We have 13 crystals that contain tin. We want one with a Young's modulus of 95.04 GPa, give or take 6.00 GPa. Each candidate is calculated in turn, using PET-OMAD-S in UPET 0.3.1.

Each candidate's mean nearest-neighbour distance is known from earlier calculations. The table lists them.

| candidate | structure | mean nearest-neighbour distance (Å) |
|---|---|---|
| CaRu4Sn6 | I-42m | 2.65 |
| GaCu6Sn | Pmm2 | 2.56 |
| RhSn2 | fluorite | 2.73 |
| ZrPtSn2S8 | C2/m | 2.46 |
| SiGeSn2N4 | Pmc2_1 | 1.90 |
| Ge3SnTe4 | C2/m | 2.97 |
| Ge3SnSe4 | Cmmm | 2.79 |
| Si3Ge9Sn4 | P3m1 | 2.48 |
| Nb6SnPb | Pm-3 | 2.69 |
| CaSnBi2 | P4/mmm | 3.41 |
| HfSn5N8 | F-43m | 2.11 |
| Si3Ge3Sn2 | R3m | 2.46 |
| SnPb3 | P3m1 | 2.94 |

Here a rule from crystals that contain tin helps. As the mean nearest-neighbour distance goes up, the Young's modulus mostly goes down in these crystals. We choose accordingly.

Our first calculation is for Nb6SnPb. It gives 123.15 GPa. Too high, so the next pick has a larger mean nearest-neighbour distance. That is Ge3SnSe4, at 2.79 Å, and it comes out at 73.35 GPa. Fit a straight line to the last two points. The target falls at a mean nearest-neighbour distance of roughly 2.75 Å. We pick RhSn2 (2.73 Å), the nearest one left. We get 85.75 GPa. After three runs, the search stops here. The results so far and the search rule point to a mean nearest-neighbour distance between 2.69 Å and 2.73 Å. None of the untried candidates has a value in that range. The closest result was that of RhSn2, at 85.75 GPa.